Target mean nearest-neighbour distance for In6Se7 (P2_1/m): a search over pressure

At which pressure does the mean nearest-neighbour distance of In6Se7 (P2_1/m) come to 2.7268 Å, within 0.0010 Å? Calculations with r2SCAN, run in VASP, are used to settle this. Calculations are limited to a fixed set of settings, namely 0, 1, 2 and 3 GPa.

A first calculation at 3 GPa yields 2.7047 Å. It is known that pressure usually brings the atoms closer together. With the value so far too low, the workflow continues on the side this indicates and calculates 1 GPa, which yields 2.7183 Å. The linear estimate from the last two runs is about −0.2 GPa. Taking the nearest available setting, 0 GPa, the calculation gives 2.7268 Å. The value is close enough to the target, and the workflow ends the search at this point.